Which of the crystals of two elements meets the formation energy target

This search goes through 10 crystals of two elements, one at a time, until one shows a formation energy of −1.2457 eV/atom within 0.0200 eV/atom. Method: PBEsol in Quantum ESPRESSO 7.5.

Known mean atomic mass of each candidate:

| candidate | structure | mean atomic mass (u) |
|---|---|---|
| Ba2Ca5 | C2/m | 67.9 |
| Zr3Au | Pm-3n | 117.7 |
| TiSi2 | fluorite | 34.7 |
| AgPt3 | Cu3Au type | 173.3 |
| Mn2B | I4/mcm | 40.2 |
| Hg3P2 | P4_2/nmc | 132.7 |
| ZnAu | CsCl type | 131.2 |
| CuS | P6_3/mmc | 47.8 |
| Fe3O4 | I4_1md | 33.1 |
| SiGe7 | Amm2 | 67.1 |

The choice follows earlier results for crystals of two elements: those with a higher mean atomic mass mostly have a higher formation energy as well. A first calculation for Mn2B gives −0.4953 eV/atom. The value lies above the target. A lower mean atomic mass is called for, and Fe3O4, at 33.1 u, gives −1.2589 eV/atom. Close enough to −1.2457 eV/atom, so this crystal is the one looked for.